# Searching crystals of 5 elements for a target band gap

Which of 10 crystals of 5 elements has a band gap of 3.375 eV, within 0.100 eV? The band gap is determined for one candidate at a time with VASP using PBE.

The formation energy of each candidate is known from earlier calculations and is listed in the following table.

| candidate | formation energy (eV/atom) |
|---|---|
| Li2Cu4BiAsO8 (P4mm) | -1.06 |
| AlGa2InSbAs3 (R3m) | -0.24 |
| SrHfTiPbO6 (Pmmm) | -2.84 |
| Sr4Hf4Pb4BiAs (P1) | -0.32 |
| LaYRe4Si2C2 (Amm2) | -0.45 |
| RbKAl2Ge2O8 (P3) | -2.27 |
| SrLi2TaNbO7 (P4/mmm) | -2.77 |
| Ba2CaZrHf2O9 (Amm2) | -3.31 |
| NaLiMg2V2O8 (Amm2) | -2.49 |
| Zn2CdSnTe2Se2 (Cmm2) | -0.40 |

For crystals of 5 elements, earlier results show that the formation energy and the band gap mostly move in opposite directions, with a higher formation energy usually coinciding with a smaller band gap, and the search made use of this.

The first candidate is AlGa2InSbAs3, whose band gap comes out as 0.000 eV.

Because the last value is too low, SrLi2TaNbO7 is chosen next for its lower formation energy of -2.77 eV/atom, yielding 1.607 eV.

The value lies below the target, which points to a candidate whose formation energy is lower. For Ba2CaZrHf2O9, with -3.31 eV/atom, the result is 3.442 eV.

As this result meets the target within the tolerance, this crystal is the one being looked for, and the search was complete after three runs.